Runs with rSCAN in VASP 6.6.1 are used to find the biaxial strain in the (001) plane at which CrPO4 (Cmcm) reaches a band gap of 1.776 eV. A deviation of up to 0.010 eV is accepted. The crystal structures had been relaxed with r2SCAN before these calculations. Calculations are available only at -3, -1.5, 0, +1.5 and +3 %.

The starting point is 0 %. There the value is 1.674 eV.

The target is higher than this. To learn which way to go, a second run is made at -1.5 %. It yields 1.730 eV.

A straight line through the last two runs reaches the target at about -2.7 %. The nearest available setting is -3 %. It gives 1.781 eV.

The result matches the target of 1.776 eV within the tolerance. No further run is needed.